The question is which of 12 bismuth-doped crystals has a substitution energy of 6.26 eV, to within 0.20 eV. We answer it with PBEsol calculations in VASP, one candidate at a time. The table below lists the distance to the site's neighbours of each candidate from earlier calculations.

```
candidate,crystal structure,defect,mean distance to neighbours (Å)
Si2GeN4,Imma,"Bi-doped, cell of 28 atoms",2.183
CaY2Te2Se2,P2/m,"Bi-doped, cell of 28 atoms",3.073
Zr3Tl,Pm-3n,"Bi-doped, cell of 32 atoms",3.133
Cs2SnI6,Fm-3m,"Bi-doped, cell of 36 atoms",3.051
SiGe2Sn,P3m1,"Bi-doped, cell of 36 atoms",2.712
Cs4Au7Sn2,R-3m,"Bi-doped, cell of 26 atoms",2.825
SnS2,I-42d,"Bi-doped, cell of 30 atoms",2.603
CaLiSb,P4/nmm,"Bi-doped, +1% biaxial strain in the (001) plane, cell of 24 atoms",3.086
Si4GeSn2C5,Pm,"Bi-doped, cell of 24 atoms",2.542
MoN,WC type,"Bi-doped, cell of 36 atoms",2.397
Si2Ge3C,Cm,"Bi-doped, cell of 36 atoms",2.300
Si5SnC6,R3,"Bi-doped, cell of 48 atoms",2.247
```

The choice follows a trend from earlier results for bismuth-doped crystals: those with a larger distance to the site's neighbours mostly show a lower substitution energy.

The first candidate, Bi-doped Cs4Au7Sn2, gives 0.43 eV. This is too low, so we turn to a crystal with a smaller distance to the site's neighbours: Bi-doped Si2GeN4, with 2.183 Å, gives 6.14 eV. With this result, the search finds the crystal that matches the target of 6.26 eV.